# Finding the pressure at which Pr3BePSe4 (P-43m) reaches a target lattice parameter a

For Pr3BePSe4 (P-43m), which pressure brings the lattice parameter a to 6.16 Å? We accept a result within 0.01 Å. Calculations are done with PBEsol, using VASP. The available settings are 0, 1, 2 and 3 GPa. No other values can be run.

The search begins at 2 GPa, where the value is 6.13 Å.

The current result is too low. We know that pressure usually shortens the lattice parameters. So we move to 1 GPa. The result there is 6.16 Å. This is within the tolerance. The search ends after two runs.